Which of 11 crystals of space group C2/c that contain oxygen has a band gap of 2.4 eV, within 0.1 eV? We calculate the band gap for one candidate at a time. Each run uses HSE06@PBE in GPAW. The crystal structures were relaxed beforehand with PBE.

The following table gives the known mean atomic mass of every candidate.

```
candidate  mean atomic mass (u)
Na2PbO2                   57.04
AuAsO3                    63.98
Zn3Sb2O8                  43.67
YNbO4                     40.97
Ag2PdP2O7                 41.34
Ga2Ge2O7                  36.06
CaAl4O7                   21.67
Li2HfO3                   40.06
ZnGeO3                    37.20
NaGaSi2O6                 24.49
GaAuO3                    62.94
```

Earlier results for crystals of space group C2/c that contain oxygen show a trend. Those with a higher mean atomic mass mostly have a smaller band gap. We use this to choose the next candidate.

First comes NaGaSi2O6. The calculated band gap is 5.9 eV. We are above the target. Next is Na2PbO2, with a higher mean atomic mass of 57.04 u. Its result is 2.8 eV. By a straight line through the last two results, we need a mean atomic mass of about 61.24 u. GaAuO3 has 62.94 u, the nearest value left. Its result is 2.8 eV. Too high. We move to a higher mean atomic mass and choose AuAsO3 (63.98 u). The result is 2.4 eV. The tolerance is met. We have found the crystal we were looking for.